### Finding the biaxial strain in the (010) plane at which ZrHf2TiN4 (Cm) reaches a target mean nearest-neighbour distance

For ZrHf2TiN4 (Cm), the biaxial strain in the (010) plane is varied until the mean nearest-neighbour distance comes to 2.2093 Å, within 0.0040 Å. The calculations use PBE in CP2K 2026.2. The choice of setting is restricted to -3, -1.5, 0, +1.5 and +3 %.

The search begins at -3 %, which gives 2.1536 Å. Value too low. The correction follows from the fact that stretching a crystal usually moves its atoms apart, so -1.5 % is run next and gives 2.1876 Å. From the last two runs, a linear estimate gives roughly -0.5 %. The closest setting that can be used is 0 %. It yields 2.2116 Å. This matches the target within tolerance. Three runs in total.